For K2WCl6 (Fm-3m), we are looking for the share of Cl replaced by Br that gives a mean nearest-neighbour distance of 2.696 Å within 0.008 Å. Each run is a PBE calculation in CP2K 2026.2. Runs are only possible at 0, 33.3, 50, 83.3 and 100 %.

Starting from 83.3 %, we get 2.755 Å. That is too high, and one run doesn't tell us which way to go, so we tried 33.3 % next. It gives 2.676 Å. Drawing a straight line through the last two results puts the target near 46 %. We ran the closest available setting, 50 %, and got 2.701 Å. This is close enough to the target of 2.696 Å, and we stop after three runs.